Picking one of the crystals that contain ruthenium by its density

Task: which of 13 crystals that contain ruthenium has a density of 9.43 g/cm³, within 0.40 g/cm³? We calculate the density with TPSS in VASP, one candidate at a time. Below is the mean atomic mass of each candidate. These values are already known.

```
candidate	structure	mean atomic mass (u)
PtRu2	P-62m	132.4
SrRuO3	cubic perovskite	47.3
CoRuSi2	P4/mmm	54.0
Ru3MoSi2	P4/mmm	75.9
TiRuBi2O6	C2/m	66.3
PtRu	R-3m	148.1
VRu3	Cu3Au type	88.5
Al2NiRu	P4mm	53.4
ZrRuSb	half-Heusler	104.7
Ti3RuOs2	P-3m1	104.2
RuSi	CsCl type	64.6
TiRu	CsCl type	74.5
RuSi	P6_3/mmc	64.6
```

This rule holds for crystals that contain ruthenium in earlier results: if the mean atomic mass is higher, the density is mostly higher too. It guides the search. First we calculate RuSi (P6_3/mmc). Its density is 6.37 g/cm³. The result is too low. Next comes a crystal with a higher mean atomic mass. We take Ti3RuOs2 (104.2 u) and get 11.91 g/cm³. From the last two points, a straight line suggests a mean atomic mass near 86.5 u. We take VRu3, which has 88.5 u. The result is 10.91 g/cm³. The result is too high. Next comes a crystal with a lower mean atomic mass. We take TiRu (74.5 u) and get 8.62 g/cm³. The linear estimate for the mean atomic mass is about 79.5 u. No crystal left matches it exactly. Ru3MoSi2 comes closest with 75.9 u and gives 9.59 g/cm³. The search ends here, after five runs. This is the crystal we looked for.